## Finding the strain along [001] under uniaxial stress at which Bi2SeO2 (I4/mmm) has a given band gap

Find the strain along [001] under uniaxial stress for which the band gap of Bi2SeO2 (I4/mmm) equals 0.375 eV, within 0.004 eV. The calculations use PBE and run in Quantum ESPRESSO. Calculations are available only at -1.5, -0.75, 0, +0.75 and +1.5 %.

We start at 0 %. The result is 0.395 eV. The value exceeds the target. A second point is needed to see the trend. At +1.5 % we get 0.432 eV.

A linear estimate from the last two runs gives about -0.81 %. The nearest available setting is -0.75 %. There we get 0.374 eV. This is within the tolerance, so the search ends.